For ReB4 (Immm) we seek the biaxial strain in the (010) plane that brings its density to 9.054 g/cm³, allowing a tolerance of 0.010 g/cm³. The calculations are run with PBE in GPAW. Runs are available at 0, +0.75, +1.5 and +2.25 % only, so the answer must be sought among these settings.

We begin at +1.5 % and obtain 8.864 g/cm³. It is known that stretching a crystal usually lowers its density. With the present result too low, that points us towards +0.75 %, and the calculation there gives 8.959 g/cm³. Drawing a straight line through the two most recent results, we expect the target near 0.00 %. We therefore run at 0 %, the closest setting to hand, and obtain 9.052 g/cm³. That result is close enough to the target of 9.054 g/cm³, and the search ends after three runs.